Calculations with LDA in GPAW are used to find a biaxial strain in the (0001) plane for Ta2VN3 (P-6). At that setting, the density should equal 12.58 g/cm³ within 0.02 g/cm³. Only the settings -2.25, -1.5, -0.75 and 0 % can be computed. Values between them are not available.

The first setting is 0 %. It gives 12.28 g/cm³. The current value is too low. We recall that stretching a crystal usually lowers its density. This points to -1.5 % as the next setting, and the calculation gives 12.57 g/cm³. The result is close enough to 12.58 g/cm³. The search is complete after two runs.